The aim was to find the share of As replaced by Sn at which the lattice parameter c of AlInAs2 (R3m) reached 20.9718 Å, within 0.0600 Å. This was determined by calculations with r2SCAN in VASP. The runs were restricted to the following settings: 0, 7.14, 12.5 and 25 %.

The search began at 0 %, where the calculation gave 20.4340 Å. At the outermost setting, the first run had returned a value below the target. The search continued on the one remaining side with 7.14 %, which gave 20.7372 Å.

The straight line through the two most recent results crossed the target near 12.7 %. At 12.5 %, the nearest available setting, the result was 21.0101 Å. This was within the tolerance, and the search ended.